For MgSiO3 (R-3), the thickness of a film with (0001) faces is sought at which the electron affinity comes to 0.761 eV (within 0.004 eV). The runs use revTPSS in VASP. Before these calculations, each structure was relaxed with r2SCAN. Runs are possible only at the following settings: 4.6, 9.1, 13.7 and 18.3 Å.

Starting at 4.6 Å, the result is 0.971 eV. An extreme setting was tried first, and its value is too high. The search therefore moves to the remaining side, starting with 9.1 Å, which yields 0.798 eV. Not far enough yet. At 13.7 Å, further in the same direction, the result is 0.771 eV. The change was in the right direction but too small, so the next run is further on, at 18.3 Å. It gives 0.761 eV. This lies within the tolerance of the target, so no further run is needed. Total: four runs.